This search determines the biaxial strain in the (001) plane that gives CoNi4Si10 (I4/m) a mean nearest-neighbour distance of 2.319 Å within 0.001 Å. Each run is an r2SCAN calculation in VASP 6.6.1. The available settings are limited to -2, -1, 0, +1 and +2 %.

The initial run is at 0 %. It gives 2.306 Å. The last result is too low. Given that stretching a crystal usually moves its atoms apart, the search moves to +1 %. This setting yields 2.312 Å.

The linear estimate from the last two runs is about +2.2 %. The closest setting that can be run is +2 %, and it gives 2.319 Å. The run at +2 % gives 2.319 Å, which meets the target of 2.319 Å after three runs.